The biaxial strain in the (0001) plane at which the volume per atom of WMoS4 (P-6m2) reaches 17.811 Å³, within 0.070 Å³, is determined from PBE+D3(BJ) calculations performed with VASP. The accessible settings were limited to 0, +1.5, +3 and +4.5 %, and no intermediate values were considered.

A value of 18.672 Å³ results from the initial calculation at +4.5 %. Because stretching a crystal usually gives it more volume and the current value was too high, +1.5 % was chosen for the next run, giving 17.777 Å³. With this value, the target of 17.811 Å³ is reached within the tolerance after two runs, and the search was stopped.